Tuning the mean nearest-neighbour distance of BN (wurtzite) by share of N replaced by P

The question is which share of N replaced by P gives BN (wurtzite) a mean nearest-neighbour distance of 1.862 Å, within 0.020 Å. It was answered by calculations with GFN1-xTB in tblite. Bear in mind that we can only look at 0, 12.5, 50, 87.5 and 100 %, since those are the settings for which runs can be done here.

At 100 %, the starting point, the result is 1.979 Å. The first run sat at one end of the available settings and its value came out too high. That leaves only the settings on one side, so the next run uses 87.5 %, which gives 1.861 Å. The search is finished: the result lies within the tolerance, reached in two runs.